Runs with r2SCAN in VASP are to find the pressure at which the density of GeTe (R3m) is 6.205 g/cm³, within 0.040 g/cm³. The settings are limited to 0, 1.5, 3, 4.5 and 6 GPa.

First run at 6 GPa: 6.771 g/cm³. The result so far is too high, and pressure raises the density. 3 GPa is therefore next and gives 6.426 g/cm³. A straight line through the last two runs reaches the target near 1.1 GPa. The nearest available setting is 1.5 GPa, which gives 6.215 g/cm³. This meets the target: 1.5 GPa, with 6.215 g/cm³, after three runs.